Looking among films with (010) faces for one with a given work function

Which of these 12 films with (010) faces has a work function of 4.044 eV, give or take 0.050 eV? One candidate at a time, PBE calculations in GPAW answer that.

For each candidate, the mean nearest-neighbour distance is available from earlier calculations:

| candidate | crystal structure | film | mean nearest-neighbour distance (Å) |
|---|---|---|---|
| TiWO4(010) | Cmmm | 6.9 Å | 1.938 |
| FeCo(010) | Cmmm | 8.1 Å | 2.420 |
| W3Si5Ge(010) | Fmm2 | 6.9 Å | 2.533 |
| CaZrGa2Pb2(010) | Amm2 | 8.7 Å | 2.899 |
| Pt4SiGe(010) | C2/m | 6.0 Å | 2.439 |
| TiVCo2Si2(010) | P2_1/m | 7.3 Å | 2.329 |
| TiTa4WC6(010) | C2/m | 4.7 Å | 2.164 |
| TaNbWC3(010) | Imm2 | 6.7 Å | 2.139 |
| TiTaSi2(010) | – | 8 Å, Ta at the surface | 2.642 |
| ZrGa2(010) | Cmmm | 6.5 Å | 2.827 |
| Al7Cu(010) | Cmmm | 17.3 Å | 2.715 |
| Ba2AlAs(010) | Amm2 | 10.2 Å | 3.008 |

Going by earlier results for films with (010) faces, those with a larger mean nearest-neighbour distance mostly have a smaller work function. This guides which one to try. A first run on W3Si5Ge(010) yields 4.345 eV. Too high. Moving to a larger mean nearest-neighbour distance, the next candidate is Al7Cu(010) at 2.715 Å, giving 4.047 eV. This crystal matches 4.044 eV within tolerance, which ends the search.